**Data on crystals that contain strontium: selection by band gap**

Among 9 crystals that contain strontium, a crystal with a band gap of 3.17 eV, within 0.10 eV, is sought. Calculations with r2SCAN+rVV10 in VASP are carried out for one candidate after another. For all candidates, the mean atomic mass is known beforehand. The values are listed below.

| candidate | mean atomic mass (u) |
|---|---|
| SrSiI6 (R-3m) | 110 |
| Sr2Sb3P (P-3m1) | 95 |
| SrO (rock salt) | 52 |
| SrCl2 (R3m) | 53 |
| SrHfBr6 (R-3) | 93 |
| Sr2PbSe3 (P-3m1) | 103 |
| SrTa2As4 (I422) | 107 |
| SrHfBr6 (Fm-3m) | 93 |
| Sr2Sb3P (P3m1) | 95 |

In the earlier results for crystals that contain strontium, the band gap was mostly smaller for crystals whose mean atomic mass is higher. This trend guided the order in which candidates were examined.

First, SrO is calculated, giving a band gap of 3.70 eV.

Since the value is too high, a candidate with a higher mean atomic mass is chosen. SrCl2 (53 u) gives 4.77 eV.

Contrary to the rule of thumb, SrCl2 lies further from the target. The mean atomic mass alone therefore does not decide the result, and the search goes on. A crystal with a higher mean atomic mass is required, as the last value is too high. SrHfBr6 (R-3), whose mean atomic mass is 93 u, yields 3.12 eV.

The target of 3.17 eV is matched within the tolerance by this crystal, and the search was closed after three runs.